The band gap of CdMoSiO6 (P312) was to be brought to 3.50 eV, within 0.01 eV, by choice of the strain along [1-100] under uniaxial stress. The runs used HSE06@PBE in GPAW. The crystal structures had been relaxed with PBEsol beforehand. The set of settings was fixed in advance at 0, +1.2, +2.4 and +3.6 %, so runs could be made at these values only.

The run at 0 % came first and gave 3.62 eV.

After the first run at an extreme setting gave a value that was too high, the search was limited to settings on one side. The result for +2.4 % was 3.54 eV.

From the last two runs, a linear estimate pointed to about +3.6 %. At +3.6 %, the nearest setting available, the result was 3.50 eV.

The result fell within the tolerance, and no further runs were needed.